At which pressure does the linear thermal expansion coefficient at 300 K of Mg (hcp) reach 23.49 ×10⁻⁶/K, within 0.50 ×10⁻⁶/K? Calculations with PET-OMAD-S in UPET 0.3.1 answer this. Calculations are available only at the following settings: 0, 0.5, 1 and 2 GPa.

We start at 0 GPa and obtain 27.09 ×10⁻⁶/K. Since the first run already sat at one end of the range of settings and its value was too high, the remaining candidates all lie on one side of it. Of these, 1 GPa comes next, and it gives 23.57 ×10⁻⁶/K. The search therefore ends after two runs, since the result is within the tolerance.